10 crystals that contain silicon are candidates. Target minimum direct gap: 2.36 eV, within 0.20 eV. Each is calculated in turn with rSCAN in VASP. The input structures are r2SCAN relaxed structures.

Candidates and their known mean atomic mass:

```
candidate,structure,mean atomic mass (u)
HfAl4Si2GeO14,Cm,29
Si3GeO8,P-4m2,24
SiGeO4,C222_1,27
Al2SiO5,Cmcm,20
LuYSi2O7,C2,39
SiGeP2O,P2_1,36
LaTaSiGeO8,I-4m2,46
Si4SnC5,Imm2,29
HfSi2PbO8,P3,47
HfGa4Si2GeO14,Cm,37
```

Among crystals that contain silicon, a higher mean atomic mass has mostly gone with a smaller minimum direct gap in earlier results. The choice follows this.

1. Start with HfAl4Si2GeO14. Its minimum direct gap is 4.68 eV.
2. This is too high, so a crystal with a higher mean atomic mass is taken next: LuYSi2O7, whose mean atomic mass is 39 u. It gives 5.34 eV.
3. With LuYSi2O7 the result moved away from the target. So mean atomic mass is not all that counts, and the search continues. To bring the result down, HfSi2PbO8 was tried, having a higher mean atomic mass of 47 u. It gives 2.32 eV.

This crystal meets the target of 2.36 eV within tolerance. Search ends.